The biaxial strain in the (0001) plane at which HfTiTe2Se2 (P3m1) reaches a target density

The aim is to find the biaxial strain in the (0001) plane that brings the density of HfTiTe2Se2 (P3m1) to 6.718 g/cm³ within 0.007 g/cm³. We calculate this with rev-vdW-DF2 in CP2K 2026.2. We compute this quantity only at -1.5, -1, -0.5 and 0 %.

The first run, at 0 %, gives 6.674 g/cm³. So far the value is too low. The known trend that stretching a crystal usually lowers its density points toward −0.5 %, and the run there produces 6.721 g/cm³.

This result lies within the tolerance, and the search ends. Between the runs, an interpolation gives exactly 6.718 g/cm³ at roughly −0.468 %.